# A target density of states near the Fermi level among crystals of space group P3m1

We seek a crystal among 10 crystals of space group P3m1 with a density of states near the Fermi level of 0.236 states/eV per atom, within 0.030 states/eV per atom. The density of states near the Fermi level is computed for one candidate at a time. The calculations use LDA in ABINIT 10.8.3. The crystal structures were relaxed beforehand with PBE.

Below, each candidate appears with its known mean atomic mass.

| candidate | mean atomic mass (u) |
|---|---|
| Ge3Sn | 84.1 |
| TiMoCN | 42.5 |
| Ni2BrN | 52.8 |
| TaNbCN | 75.0 |
| TaMoN2 | 76.2 |
| NbMoN2 | 54.2 |
| Ta2NbCN2 | 82.5 |
| TaC | 96.5 |
| Al2GaSbN4 | 37.7 |
| NbW2CN2 | 83.4 |

For crystals of space group P3m1, mean atomic masses and densities of states near the Fermi level mostly move in opposite directions in earlier results. So a higher mean atomic mass points to a lower density of states near the Fermi level. The choice follows this rule.

TaNbCN is calculated first. Its density of states near the Fermi level is 0.407 states/eV per atom. Too high. The next candidate needs a higher mean atomic mass. We take Ge3Sn, at 84.1 u. The result is 0.105 states/eV per atom. Draw a straight line through the last two points. It meets the target near a mean atomic mass of 80.2 u. Ta2NbCN2 is closest, at 82.5 u, and yields 0.407 states/eV per atom. This is too high. So a crystal with a higher mean atomic mass comes next. That is NbW2CN2, with a mean atomic mass of 83.4 u. It gives 0.334 states/eV per atom. Result: no crystal found. According to the rule that guided the search, the mean atomic mass should fall between 83.4 u and 84.1 u. The untried candidates all lie outside this range. The nearest value came from NbW2CN2, with 0.334 states/eV per atom. In total, four runs were made.